So we have 11 crystals that contain sulfur to pick from. Target band gap: 1.13 eV, tolerance 0.05 eV. Calculations are PBEsol in FLEUR MaX-R8.1, one crystal at a time. One thing to know: the crystal structures came from an earlier relaxation with r2SCAN.

The table lists the mean atomic mass for each candidate. We have those numbers already.

```json
[
  {"candidate": "Al2Cu2TeS3", "structure": "C2", "mean atomic mass (u)": 51},
  {"candidate": "LiBiS2", "structure": "P4/mmm", "mean atomic mass (u)": 70},
  {"candidate": "Lu3Sb2S", "structure": "P-3m1", "mean atomic mass (u)": 133},
  {"candidate": "YS", "structure": "rock salt", "mean atomic mass (u)": 60},
  {"candidate": "GaIn3S6", "structure": "R3", "mean atomic mass (u)": 61},
  {"candidate": "ScAg2SbS4", "structure": "P2/m", "mean atomic mass (u)": 64},
  {"candidate": "Ga2TeS", "structure": "P4/mmm", "mean atomic mass (u)": 75},
  {"candidate": "Ca2TeS", "structure": "R-3m", "mean atomic mass (u)": 60},
  {"candidate": "Ag2S", "structure": "Cmcm", "mean atomic mass (u)": 83},
  {"candidate": "TlBiS2", "structure": "R-3m", "mean atomic mass (u)": 119},
  {"candidate": "Ga2SiS", "structure": "I-42d", "mean atomic mass (u)": 50}
]
```

In crystals that contain sulfur, earlier results link the two the other way round. A higher mean atomic mass mostly means a smaller band gap. We let that steer the choice.

Start with TlBiS2. It comes out at 0.38 eV.

The value is too low, so we move to a lower mean atomic mass. We take Ag2S (83 u) and get 1.09 eV.

So this is the crystal we were looking for.